### Selecting from point defects in crystals that contain germanium by maximum gap near the Fermi level

Among 11 point defects in crystals that contain germanium, one with a maximum gap near the Fermi level within 0.1 eV of 0.7 eV is sought. Calculations with PBE in VASP 6.6.1 are run for one candidate at a time.

For each candidate, the distance to the site's neighbours is already known from earlier calculations:

```
candidate   crystal structure                      defect  mean distance to neighbours (Å)
Ge3N4                   I-43d  In-doped, cell of 28 atoms                            2.100
Ge2SnTeSe2               P3m1  In-doped, cell of 24 atoms                            2.938
Si2GeO6                    C2                      25% Al                            1.748
Zn2GeSnO6                  R3  Ga-doped, cell of 40 atoms                            2.020
Si5Ge2                   Imma                     12.5% C                            2.062
Si9Ge                      Cm  Ga-doped, cell of 30 atoms                            2.408
SiGeSnN4                   Pm  Sb-doped, cell of 28 atoms                            2.051
Si7Ge3                   Imm2  Sb-doped, cell of 30 atoms                            2.606
Si3GeSn2N8                 Pm  Bi-doped, cell of 28 atoms                            2.162
SiGe5N8                   I-4                     6.25% S                            2.244
HfGeO4                   Cmmm  In-doped, cell of 24 atoms                            2.180
```

Guided by earlier results for point defects in crystals that contain germanium, the search assumes that a larger distance to the site's neighbours mostly means a smaller maximum gap near the Fermi level.

First in line is Sb-doped SiGeSnN4, with a maximum gap near the Fermi level of 1.1 eV.

The result exceeds the target. Moving to a larger distance to the site's neighbours, the next candidate is In-doped HfGeO4 (2.180 Å), which gives 2.0 eV.

Contrary to the rule of thumb, In-doped HfGeO4 took the value further from the target. Clearly distance to the site's neighbours does not decide everything, and the search continues. Since the value is above the target, a candidate with a larger distance to the site's neighbours is chosen: Sb-doped Si7Ge3, at 2.606 Å. Its result is 0.5 eV.

Drawing a straight line through the last two points, the target lies near a distance to the site's neighbours of 2.549 Å. The closest candidate left is Ga-doped Si9Ge, at 2.408 Å, with a result of 0.6 eV.

This crystal is the one that was looked for, found after four runs.